## Data on crystals of four elements: selection by maximum zone-centre phonon frequency without LO shift

Which of 9 crystals of four elements has a maximum zone-centre phonon frequency without LO shift of 1148.66 cm⁻¹, within 20.00 cm⁻¹? The maximum zone-centre phonon frequency without LO shift is calculated for one candidate at a time, with MACE-MPA-0 in MACE.

Known values of the mean atomic mass for the candidates are given in the following table.

| candidate | structure | mean atomic mass (u) |
|---|---|---|
| Co3PtSiS2 | R-3m | 66 |
| Sr2ScTaO6 | Pmm2 | 50 |
| BaCaTi2O6 | P-6m2 | 37 |
| ScTaSn2O6 | Amm2 | 56 |
| BaSr2Ti3O9 | P-3m1 | 40 |
| MgSi2SnO7 | C2 | 28 |
| HfTiV2O8 | C222 | 38 |
| Cd4SiSnO8 | P2/m | 52 |
| NaLiSO4 | P6_3 | 18 |

Among crystals of four elements, a higher mean atomic mass has mostly been found together with a lower maximum zone-centre phonon frequency without LO shift in earlier results, and the selection was guided accordingly.

First, Cd4SiSnO8 is calculated, giving a maximum zone-centre phonon frequency without LO shift of 722.03 cm⁻¹. The last value lies below the target. Moving to a lower mean atomic mass, MgSi2SnO7 (28 u) is calculated, and 1110.80 cm⁻¹ is obtained. A crystal with a lower mean atomic mass is required, as the last value is too low. NaLiSO4, whose mean atomic mass is 18 u, yields 1151.00 cm⁻¹. The target 1148.66 cm⁻¹ is thereby met, so this crystal was taken as the one looked for.